Finding a set minimum direct gap among crystals of space group P-3

The question is which of 10 crystals of space group P-3 reaches a minimum direct gap of 6.94 eV, within 0.20 eV. Each candidate is calculated in turn, with HSE06@PBE in GPAW. The crystal structures were relaxed beforehand with PBE, a different method. The candidates, with their known mean atomic mass:

```
candidate	mean atomic mass (u)
K2Si2Pb2O7	51
BaNa2MgP2O8	28
Li2MgPbP2O8	31
HfTl2As2S6	84
CaLi2MgP2O8	19
Tl2SnAs2S6	79
BaLi2MgP2O8	26
K2Sr2Si2O7	32
Rb2SnF6	45
SrLi2MgP2O8	23
```

Among crystals of space group P-3, a higher mean atomic mass mostly goes with a smaller minimum direct gap, according to earlier results. We use this to choose the next candidate. First candidate: Li2MgPbP2O8. Its minimum direct gap comes out at 6.47 eV. The last result is too low, so the search moves to a lower mean atomic mass. BaNa2MgP2O8 (28 u) gives 7.07 eV. It matches 6.94 eV within the tolerance. The search ends with this crystal.